## Finding the share of Sc replaced by Al that gives ScN (rock salt) a target longitudinal speed of sound

Target: a longitudinal speed of sound of 10.15 km/s for ScN (rock salt), give or take 0.03 km/s. The setting to find is the share of Sc replaced by Al. Calculations are done with PET-OMAD-S in UPET 0.3.1. The available settings are 0, 25, 50, 75 and 100 %. There are no runs at any other setting.

The first calculation, at 25 %, yields 10.10 km/s. 75 % next, since the result is too low and a single run shows no direction. It gives 11.14 km/s. Between 25 % and 75 % the result crosses the target. So 50 % next, giving 10.23 km/s. Between 25 % and 50 % there is no further setting, and the target of 10.15 km/s lies between their results. Neither is close enough. The nearest is 25 % with 10.10 km/s, and a straight line through the two results crosses 10.15 km/s at about 35 %.